Task: among 9 crystals of two elements, find one with a band gap of 3.43 eV ± 0.06 eV. Candidates are calculated one by one with revPBE+D3(BJ) in the unnamed code. Known mean atomic masses of the candidates:

```
candidate            mean atomic mass (u)
BAs (zinc blende)                   42.87
ZnO (wurtzite)                      40.69
BaS (rock salt)                     84.70
CdS (zinc blende)                   72.23
SiC (zinc blende)                   20.05
Li2S (antifluorite)                 15.31
SnSe2 (P3m1)                        92.22
CdSe (zinc blende)                  95.69
SnO2 (rutile)                       50.24
```

The selection was guided by earlier results for crystals of two elements, according to which those with a higher mean atomic mass mostly have a smaller band gap.

Starting with SiC, a band gap of 1.35 eV is obtained. Since the result is too low, Li2S follows, its mean atomic mass being lower at 15.31 u. It gives 3.42 eV. With this result the search ends, since this crystal is the one being looked for.